Among 8 sheets that contain nitrogen, a crystal with an ionisation energy of 6.669 eV ± 0.060 eV is sought. Candidates are calculated one after another using GPAW 26.7.0 at the HSE06@PBE level. These calculations start from structures relaxed with a different method, rev-vdW-DF2.

The band gap of each candidate is known from earlier calculations and is listed below.

| candidate | form | band gap (eV) |
|---|---|---|
| InB2N3 | 2 layers | 3.6 |
| Ge2BrN | single layer | 1.4 |
| LiH2NO3 | 2 layers | 4.4 |
| Ge2IN | single layer | 1.4 |
| AsN | 2 layers | 2.4 |
| BN | turned 180°, B over B | 5.5 |
| Ge2NCl | 2 layers | 1.3 |
| MoSiH4N2 | 2 layers | 3.0 |

Earlier results for sheets that contain nitrogen show that those with a larger band gap mostly have a higher ionisation energy. This is used to guide the choice of candidates.

Starting with Ge2NCl, a value of 5.721 eV was obtained. Being below the target, the result points to a larger band gap. For InB2N3 (band gap 3.6 eV), the calculation gave 6.264 eV. A linear estimate from the last two points places the target near a band gap of 5.3 eV. The closest remaining candidate is BN, at 5.5 eV, which yielded 6.654 eV. The value falls within the tolerance, so the search was stopped at this crystal.